### Controlling the strain normal to the plane of Si5Sn (I-4m2) with the biaxial strain in the (001) plane

To find the biaxial strain in the (001) plane at which Si5Sn (I-4m2) has a strain normal to the plane of −1.249 % (within 0.300 %), I ran PBEsol calculations in GPAW 26.7.0. The set of possible settings is fixed: -3, -1.5, +1.5 and +3 %.

The first run, at −3 %, gives 2.464 %. So far the value is too high. The next setting follows from the fact that a crystal that is stretched in a plane usually gets thinner across it, which points to −1.5 %. Its result is 1.241 %. From the last two runs, a linear estimate lands at about +1.6 %. At +1.5 %, the closest setting available, the result is −1.266 %. That is within the tolerance, so the search stops here.